To find the biaxial strain in the (100) plane at which the in-plane stress of Al2NiCu (P4/mmm) comes to −1.173 GPa within 0.100 GPa, we ran PBEsol calculations in the unnamed plane-wave code. Runs were only possible at -1, -0.5, +0.5 and +1 %.

Starting at +1 %, we obtained 1.878 GPa. Because more stretching needs more tensile stress and the last result was too high, the next setting followed directly: +0.5 %. Its run gave 0.934 GPa. A straight line through the last two runs reached the target at about −0.62 %. The nearest available setting was −0.5 %, which gave −0.712 GPa. From a linear estimate through the last two runs, the target lay at about −0.78 %. We ran the nearest available setting, −1 %, and got −1.112 GPa. That result met the target of −1.173 GPa, and no further runs were made.